### Finding the pressure that gives Te (R-3) the band gap we want

We now use GPAW 26.7.0 and PBEsol+D3 to find out at what pressure the band gap of Te (R-3) comes to 0.259 eV, allowing a tolerance of 0.030 eV. The crystal structures used here had already been relaxed with HSE06, which is a different method. You cannot pick any setting you like, though. A run can be carried out at 0, 0.5, 1 and 2 GPa only.

At 0 GPa, the first run comes out at 0.790 eV. Our first run sat at one end of the range of settings, and the value it gave was too high. The only way forward is towards the other end, so we try 0.5 GPa next and obtain 0.594 eV.

Using a linear estimate based on the last two runs, the target should lie at about 1.35 GPa. We try 1 GPa, the nearest available setting, which gives 0.457 eV. The last two runs define a straight line, which crosses the target near 1.72 GPa. The closest setting on offer is 2 GPa. It gives 0.265 eV. This lies within the tolerance, so the search is finished after four runs.